Searching among films that contain cobalt for a given ionisation energy

The task is to find, among 11 films that contain cobalt, one whose ionisation energy is 5.38 eV within 0.07 eV. Candidates are calculated one by one with PBEsol, using VASP 6.6.1.

Earlier calculations give the mean nearest-neighbour distance of each candidate, as listed in the following table.

```
candidate,crystal structure,film,mean nearest-neighbour distance (Å)
Y2CoAgBi2(11-20),R3m,4.6 Å,2.616
TiCoBi(110),half-Heusler,4.2 Å,2.295
CdCoF4(010),Cmmm,6.9 Å,2.067
CoAs2(010),P2_1/c,5.8 Å,2.266
ZrCoBi(110),half-Heusler,8.7 Å,2.527
Cs2ScCoBr6(10-10),P-3m1,19.7 Å,2.813
LiCoPO4(100),I-4,4.8 Å,1.644
CoPtSeO(11-20),R3m,6.1 Å,1.973
YCoO3(11-20),R-3c,10.7 Å,1.938
Li2FeCoO4(010),C2/m,5.6 Å,1.904
NaCo2AgO4(010),C2/m,5.7 Å,1.970
```

Within films that contain cobalt, earlier results show the ionisation energy mostly falling as the mean nearest-neighbour distance rises, so that a larger mean nearest-neighbour distance points to a lower ionisation energy. This guides the selection.

1. We begin with TiCoBi(110), which gives 4.13 eV.
2. Below the target as it is, this result calls for a crystal with a smaller mean nearest-neighbour distance. The choice falls on Li2FeCoO4(010), with 1.904 Å, which gives 4.74 eV.
3. Since the value falls short of the target, the search moves to LiCoPO4(100), whose mean nearest-neighbour distance of 1.644 Å is smaller. Its result is 5.41 eV.

That matches the target of 5.38 eV within the tolerance, so this is the crystal that was looked for.